Locating the strain along [001] under uniaxial stress that yields a desired mean nearest-neighbour distance for ZnHgS2 (P2)

Using VASP 6.6.1 with PBEsol, we search for the strain along [001] under uniaxial stress that brings the mean nearest-neighbour distance of ZnHgS2 (P2) to 2.3751 Å within 0.0005 Å. Runs can be carried out only at -2.4, -1.2, 0, +1.2 and +2.4 %, with no intermediate settings.

At +1.2 %, the initial calculation yields 2.3808 Å.

−1.2 % is chosen next because the value is too high and stretching a crystal usually moves its atoms apart. This run gives 2.3761 Å.

The step was too small, though correctly directed. The next run, at −2.4 %, gives 2.3737 Å.

The target of 2.3751 Å lies between the results for the neighbouring settings −2.4 % and −1.2 %, but neither is within the tolerance. The closest is −1.2 %, with 2.3761 Å. Linear interpolation between the two places the target at about −1.7 %.